Tuning the lattice parameter a of GeSe (rock salt) through the pressure

To find the pressure at which GeSe (rock salt) attains a lattice parameter a of 5.515 Å, within 0.005 Å, we performed a series of r2SCAN calculations with the unnamed code. Since runs are possible only at 0, 1, 2 and 4 GPa, the answer is restricted to these values.

We began at 0 GPa, where the calculation yields 5.619 Å. It is known that pressure usually shortens the lattice parameters. As the current result was too high, this pointed to 1 GPa as the next setting, and the run there gave 5.590 Å. Drawing a straight line through the last two points suggests that the target is reached at roughly 3.6 GPa. At the nearest available setting, 4 GPa, the calculation yields 5.514 Å. This is close enough to the target of 5.515 Å to fall within the tolerance, which ended the search.